### Which of the crystals of space group I-4 reaches the wanted maximum zone-centre phonon frequency without LO shift

The aim here is to find which of 10 crystals of space group I-4 has a maximum zone-centre phonon frequency without LO shift of 240.3 cm⁻¹ within 20.0 cm⁻¹, calculating the maximum zone-centre phonon frequency without LO shift with SevenNet-l3i5 in SevenNet 0.13.0 for one candidate at a time.

For each candidate, the bulk modulus is already known from previous calculations and is shown below.

| candidate | bulk modulus (GPa) |
|---|---|
| Sc2CdTe4 | 21.0 |
| YNbSi2O8 | 209.1 |
| Si4PbC5 | 179.9 |
| Si4SnC5 | 190.2 |
| Si4GeC5 | 195.9 |
| YNbGe2O8 | 187.1 |
| BaSrTiSnO6 | 151.0 |
| Mg4NbInO8 | 80.9 |
| Cu2HgSnSe4 | 53.2 |
| MgBePb2As4 | 50.5 |

For crystals of space group I-4, previous results indicate that the maximum zone-centre phonon frequency without LO shift is mostly higher when the bulk modulus is higher, and the search made use of this. The first calculation, for MgBePb2As4, gives a maximum zone-centre phonon frequency without LO shift of 496.0 cm⁻¹. Being too high, the result leads to Sc2CdTe4, a candidate with a lower bulk modulus of 21.0 GPa. Its calculation gives 230.7 cm⁻¹. That matches 240.3 cm⁻¹ within the tolerance, so this crystal is the one being looked for.